This search covers 10 crystals that contain platinum. The target is a density of 8.2 g/cm³, within 0.1 g/cm³. r2SCAN+D3(BJ) calculations in VASP 6.6.1 are run for one candidate at a time.

For every candidate, the mean atomic mass is known in advance. It is listed below.

\begin{tabular}{lrr}
\hline
candidate & structure & mean atomic mass (u) \\
\hline
NbPtSe2S2 & P3m1 & 85.0 \\
Pt2SnS6 & P-31m & 77.9 \\
Pt4Se7S & Pm & 113.8 \\
Pt3TeSe5 & P3m1 & 123.1 \\
PtSnSe4 & P-3m1 & 104.9 \\
Pt2SnSe3S3 & P3m1 & 93.6 \\
HfPtS4 & C2/m & 83.6 \\
PtW2MoTe8 & Pm & 140.0 \\
NbPtTe2Se2 & Pm & 116.9 \\
Pt5TeSe8S & P3m1 & 117.8 \\
\hline
\end{tabular}

Earlier results indicate a rule for crystals that contain platinum. Those with a higher mean atomic mass mostly show a higher density. The search relies on this rule.

The search begins with PtSnSe4, which gives a density of 7.3 g/cm³. The value is below the target. The next candidate needs a higher mean atomic mass. Pt3TeSe5 has 123.1 u and gives 9.5 g/cm³. From a linear estimate through the last two points, the target lies at a mean atomic mass of about 112.3 u. Pt4Se7S, at 113.8 u, comes closest and returns 9.1 g/cm³. After three runs, the screening stops without a suitable crystal. The wanted mean atomic mass should lie between 104.9 u and 113.8 u, given the results and the rule that guided the search. No candidate left to try falls inside this window. The nearest value came from PtSnSe4, with 7.3 g/cm³.